Question: which of 16 crystals that contain aluminium has a band gap of 1.69 eV, within 0.20 eV? The band gap is calculated with revPBE in FLEUR, one candidate at a time. A relaxation with PBE preceded these calculations.

The mean atomic mass is known for all of them. It is listed below.

```
candidate    structure  mean atomic mass (u)
MgZrAl2O6          R32                    27
AlNi         CsCl type                    43
Al2PN             P3m1                    25
Al6Co3AgPt2      P-3m1                    70
Al2CdSe4        spinel                    69
AlGaIn2O6           R3                    42
NaAlO2            R-3m                    20
YScAlN3           C2/c                    34
AlAuO2            R-3m                    64
Al3NiAg           P3m1                    50
AlCuO2            R-3m                    31
Y2AlN3            Immm                    41
Al4Ni3Pt        P4/mmm                    60
LaYAl2O6           R32                    38
Mn3Zn2Al        P4/mmm                    54
MnAlNi6         P4/mmm                    54
```

In crystals that contain aluminium, the band gap is mostly smaller where the mean atomic mass is higher. Earlier results show this, and we use it to choose. For MgZrAl2O6, the first candidate, the calculation gives 3.78 eV. The last result is too high. So a crystal with a higher mean atomic mass is next: AlNi, with 43 u. It gives 0.00 eV. Too low. Next comes a crystal with a lower mean atomic mass, YScAlN3 (34 u). Result: 0.64 eV. The value falls short. The choice moves to a lower mean atomic mass: AlCuO2, at 31 u. It gives 1.79 eV. That is close enough to 1.69 eV. This crystal is the answer.